We want the pressure at which Y2Br3N (Ibam) has a lattice parameter a of 6.80 Å, to within 0.01 Å. The runs below use PBEsol in VASP. Keep in mind that the calculations are available at 0, 1.5, 3 and 4.5 GPa and at no other settings.

Starting at 0 GPa, we obtain 6.88 Å. At this point the result is too high. It is known that pressure usually shortens the lattice parameters. Following that, the next run uses 3 GPa, and the value there is 6.74 Å.

A straight line through the last two runs reaches the target at about 1.7 GPa. The nearest available setting is 1.5 GPa, which gives 6.81 Å. This is acceptably close to the target of 6.80 Å, so the search is complete.

The following table gives each run in turn, in the same order as they were made.

| pressure (GPa) | a (Å) |
|---|---|
| 0 | 6.88 |
| 3 | 6.74 |
| 1.5 | 6.81 |